To identify a crystal with an electron affinity of 5.2 eV (tolerance 0.1 eV) among 12 films with (110) faces that contain sulfur, PBE calculations were run in VASP for one candidate at a time. Earlier calculations had given the band gap of every candidate. These values are collected in the following table.

| candidate | crystal structure | film | band gap (eV) |
|---|---|---|---|
| CuBS2(110) | I-42d | 7.1 Å | 1.466 |
| CdBiS2Br(110) | C2/m | 7.8 Å | 2.002 |
| LiPS3(110) | C2/m | 5.6 Å | 2.095 |
| Ga2Ag2TeS3(110) | – | 8 Å, Te at the surface | 1.674 |
| SnPb2S3(110) | I4/mmm | 6.0 Å | 1.444 |
| Cd3Se2S(110) | Cmc2_1 | 4.2 Å | 2.194 |
| Y2Si2SO6(110) | – | 11 Å, S at the surface | 4.212 |
| PbS(110) | rock salt | 8.5 Å | 1.409 |
| CaSO4(110) | F-43m | 9.1 Å | 3.990 |
| SnSeS(110) | Imma | 8.1 Å | 0.671 |
| GaCuS2(110) | I-42d | 5.7 Å | 1.072 |
| SrS(110) | rock salt | 12.9 Å | 2.196 |

For films with (110) faces that contain sulfur, previous results indicated that a larger band gap was mostly accompanied by a smaller electron affinity. This trend was used to choose the next candidate. The search began with SnPb2S3(110), which gave 2.9 eV. Since the value fell short of the target, the next candidate had a smaller band gap. This was SnSeS(110) (0.671 eV), which gave 5.2 eV. The target was reached with SnSeS(110), which gave 5.2 eV after two runs in total.